# Locating a crystal with a specified minimum direct gap among crystals of space group P-6m2

Which of the 9 crystals of space group P-6m2 has a minimum direct gap of 0.63 eV, to within 0.03 eV? The minimum direct gap is calculated for one candidate at a time with rVV10 in VASP 6.6.1.

Each candidate's mean nearest-neighbour distance has already been calculated. The values are summarised in the table below.

```json
[
  {"candidate": "W3MoO8", "mean nearest-neighbour distance (Å)": 2.070},
  {"candidate": "GeSiC2", "mean nearest-neighbour distance (Å)": 1.837},
  {"candidate": "W3MoTe8", "mean nearest-neighbour distance (Å)": 2.773},
  {"candidate": "ScGaIn2O6", "mean nearest-neighbour distance (Å)": 2.066},
  {"candidate": "W3MoS8", "mean nearest-neighbour distance (Å)": 2.441},
  {"candidate": "LuGaIn2O6", "mean nearest-neighbour distance (Å)": 2.096},
  {"candidate": "W3MoSe8", "mean nearest-neighbour distance (Å)": 2.578},
  {"candidate": "YPbAsI2", "mean nearest-neighbour distance (Å)": 3.100},
  {"candidate": "AlGaIn2O6", "mean nearest-neighbour distance (Å)": 1.991}
]
```

The search draws on a trend seen in earlier results for crystals of space group P-6m2, where a larger mean nearest-neighbour distance mostly comes with a smaller minimum direct gap.

For the first candidate, LuGaIn2O6, the result is 1.33 eV. Too high. The next choice is W3MoTe8, whose mean nearest-neighbour distance of 2.773 Å is larger, and it yields 0.79 eV. The last two results, joined by a straight line, indicate a mean nearest-neighbour distance of around 2.974 Å. The closest candidate still available is YPbAsI2 (3.100 Å). Its result is 0.63 eV. That matches the target within the tolerance, and the search stops.